## Matching the change in volume per atom of CoPt (WC type) to a target through the pressure

At which pressure does the change in volume per atom of CoPt (WC type) reach −2.2 %, within 0.1 %? Calculations with PBEsol in VASP answer this. The possible settings are 2, 4, 6 and 8 GPa, and no others.

At 2 GPa, the starting value is −0.8 %. Since the first run was already at an end of the range and came out too high, all remaining settings lie on one side. 4 GPa is next and gives −1.5 %. A linear estimate from the last two runs puts the target at about 6.0 GPa, so we run the closest setting, 6 GPa, and get −2.2 %. The result is within tolerance, which ends the search after three runs.